# Finding the biaxial strain in the (001) plane that gives SrCa2F6 (I4/mmm) a wanted in-plane stress

Using r2SCAN+D3(BJ) in the unnamed plane-wave code, the in-plane stress of SrCa2F6 (I4/mmm) is calculated at several values of the biaxial strain in the (001) plane until it comes to 2.59 GPa, within 0.30 GPa. The calculations are limited to -2, -1, +1 and +2 %, and no other settings are possible.

A first calculation at -2 % gives -3.64 GPa. The value so far is too low. Since more stretching needs more tensile stress, the next setting should lie on the side that corrects this, so the next run uses +1 %. It gives 1.68 GPa.

That moved toward the target without reaching it. Going further, to +2 %, gives 3.27 GPa. Settings +1 % and +2 % are neighbours, and their results bracket 2.59 GPa. Neither is close enough. The nearest result comes from +2 % (3.27 GPa). Linear interpolation puts the target near +1.6 %.